Which share of Al replaced by In gives ScAl3O6 (Cm) a lattice parameter b of 2.8879 Å, to within 0.0200 Å? This is determined by calculations with LDA in CP2K 2026.2. Calculations are limited to 0, 33.3, 66.7 and 100 %.

Starting at 66.7 % gives 3.1284 Å. The value is too high, and a single point gives no direction. A second run at 0 % gives 2.8948 Å. This is within the tolerance, and the search ends after two runs.